## Searching crystals that contain arsenic for a target band gap

Among 12 crystals that contain arsenic, the aim is to find one with a band gap of 1.4 eV, within 0.1 eV, by calculating the band gap with LDA in SIESTA 5.4.2 for one candidate after another. Prior to the calculations, PBE was used to relax the crystal structures.

The table below lists the mean atomic mass, already known, for each candidate.

```
candidate    structure  mean atomic mass (u)
Al3AsP2             Cc                 36.30
Li2Zn2AsP          R3m                 41.76
Al3Ga2AsP4         R3m                 41.92
Ga5SbAs2P2         R3m                 68.22
MgSnAs2          I-42d                 73.21
Al2In2SbAs3       Fmm2                 78.77
ScAlGa2As4          Pc                 63.88
B2SbAs             R3m                 54.58
GaIn2SbAs2        P3m1                 95.16
CoAs              Pnma                 66.93
ScAsO4        I4_1/amd                 30.65
SrCaFe4As4        Cmmm                 65.08
```

The choice is guided by earlier results for crystals that contain arsenic: in these, a higher mean atomic mass mostly comes with a smaller band gap.

1. For B2SbAs, the first candidate, the result is 0.8 eV.
2. That is too low, so a crystal with a lower mean atomic mass comes next: Li2Zn2AsP, whose mean atomic mass is 41.76 u. It gives 0.9 eV.
3. With the result below the target, ScAsO4 is chosen for its lower mean atomic mass of 30.65 u. It gives 3.2 eV.
4. Too high a result calls for a higher mean atomic mass, and Al3AsP2, with 36.30 u, gives 1.4 eV.

The crystal thus meets the target within the tolerance, and the search ended.